Target: a strain normal to the plane of 1.0 % (tolerance 0.1 %) for W2MoO9 (Cmmm), adjusted through the biaxial strain in the (100) plane. Method: PBEsol, VASP 6.6.1. Within this data set, the setting takes the values -3, -1.5, +1.5 and +3 % only.

A first run was made at +1.5 %. It gives -0.4 %. The value obtained so far is too low, and a crystal that is stretched in a plane usually gets thinner across it. The search therefore moved to -1.5 %, where the result is 0.5 %. The last two results, connected by a straight line, meet the target at about -3.2 %. At -3 %, the closest available setting, the result is 1.0 %. The deviation from the target of 1.0 % is within the tolerance, and the search ends after three runs.